This section determines the strain along the line at right angles to a shortest lattice vector under uniaxial stress that brings the effective hole mass of In8Te2Se5S (single layer) to 0.399 mₑ, to within 0.050 mₑ, using PBEsol as implemented in VASP 6.6.1. Calculations are available only at the settings -3, -1.5, 0, +1.5 and +3 %.

A first calculation at 0 % gives a value of 0.272 mₑ. Since the result is too low and its dependence on the setting is not yet known, a second calculation is made at +1.5 %, giving 0.266 mₑ. Since the previous step led away from the target, the next setting, -1.5 %, lies on the opposite side. The result is 0.273 mₑ. The value moved toward the target without reaching it. Continuing in the same direction, a run at -3 % gives 0.506 mₑ. Between the neighbouring settings -3 % and -1.5 %, the result passes the target of 0.399 mₑ, but neither setting gives a value within the tolerance. The closest result, 0.506 mₑ, belongs to -3 %. A linear estimate between the two puts the target at about -2.3 %.